## Determination of the share of Cl replaced by Br at which NaCl (rock salt) attains a target lattice parameter a

We searched for the share of Cl replaced by Br that brought the lattice parameter a of NaCl (rock salt) to 5.6736 Å, within 0.0200 Å, using PBE calculations performed with VASP. The grid of settings comprised 0, 25, 50, 75 and 100 % only.

The first run, at 50 %, gave 5.8652 Å.
Since the value was above the target and one run gave no indication of direction, a second calculation was performed at 75 %, yielding 5.9461 Å.
The change was in the wrong direction. Moving to the other side, to 0 %, gave 5.6835 Å.
With this result inside the tolerance, the search ended.